**Picking a crystal with a given minimum optical phonon frequency from crystals with the wurtzite structure**

Which of these 10 crystals with the wurtzite structure reaches a minimum optical phonon frequency of 16.23 cm⁻¹ (within 2.00 cm⁻¹)? We check one candidate after another with SevenNet-0 calculations in SevenNet 0.13.0. The mean atomic mass is already known for every candidate, as listed below.

| candidate | mean atomic mass (u) |
|---|---|
| HgSe | 140 |
| GaN | 42 |
| InAs | 95 |
| GaAs | 72 |
| ZnS | 49 |
| GaSb | 96 |
| MnO | 35 |
| CdSe | 96 |
| AlAs | 51 |
| CdO | 64 |

To choose among the candidates, we lean on earlier results for crystals with the wurtzite structure. In those, a higher mean atomic mass mostly came with a lower minimum optical phonon frequency.

1. The first candidate is AlAs, and its minimum optical phonon frequency comes out as 83.02 cm⁻¹.
2. To bring the value down, we choose a crystal with a higher mean atomic mass, namely GaSb (96 u). The result is 47.08 cm⁻¹.
3. A linear estimate based on the last two results lands at a mean atomic mass of about 135 u. The nearest remaining candidate, HgSe (140 u), gives 17.23 cm⁻¹.

So this crystal matches within the tolerance, and the search stops here.